At what biaxial strain in the (0001) plane does the density of Mg10ZnPb (P-62m) come to 3.23 g/cm³, within 0.01 g/cm³? To find out, calculations were run with PBEsol in VASP. Calculations are available only at the settings -0.75, 0, +0.75 and +1.5 %.

The search begins at +0.75 %, where the result is 3.21 g/cm³. It is established that stretching a crystal usually lowers its density. Since the value so far is too low, the search moved to −0.75 %, where the calculation gave 3.26 g/cm³. From the last two runs, a linear estimate puts the target at roughly +0.15 %. At 0 %, the nearest setting available, the result is 3.23 g/cm³. Since this value is within the tolerance of the target value, no further runs are needed.